## Searching crystals of three elements for a wanted minimum direct gap

We look for a minimum direct gap of 0.863 eV, to within 0.100 eV, among 14 crystals of three elements, calculating the candidates one by one with revPBE+D3(BJ) in CP2K 2026.2.

The table below lists the known mean atomic mass of each candidate.

\begin{tabular}{lrr}
\hline
candidate & structure & mean atomic mass (u) \\
\hline
GaIn3P4 & P-43m & 67 \\
BaSeO4 & F-43m & 47 \\
GaAlN2 & P4/mmm & 31 \\
Mg3CdF8 & C2/m & 28 \\
GaAlP2 & R3m & 40 \\
Ge2CO2 & I-4m2 & 38 \\
Na3SbS3 & R3c & 41 \\
B3SbAs2 & Imm2 & 51 \\
AlIn2As3 & P3m1 & 80 \\
Al2AsP & P3m1 & 40 \\
SnPbO2 & P4/nmm & 89 \\
ZnGeP2 & I-42d & 50 \\
Zn5TeSe4 & I-4m2 & 77 \\
SnPbAs2 & R3m & 119 \\
\hline
\end{tabular}

Within crystals of three elements, earlier results show the mean atomic masses and minimum direct gaps mostly moving in opposite directions, with a higher mean atomic mass usually meaning a smaller minimum direct gap. This is what guides our choice.

Na3SbS3 goes first, with a minimum direct gap of 2.696 eV. That is too high, so next comes a crystal with a higher mean atomic mass: AlIn2As3, whose mean atomic mass is 80 u. It gives 0.310 eV. From the last two results, a straight line reaches the target at a mean atomic mass of about 71 u. We take GaIn3P4 (67 u), the nearest remaining candidate, and get 0.905 eV. Its value matches the target of 0.863 eV within the tolerance, so this is the crystal the search was meant to find.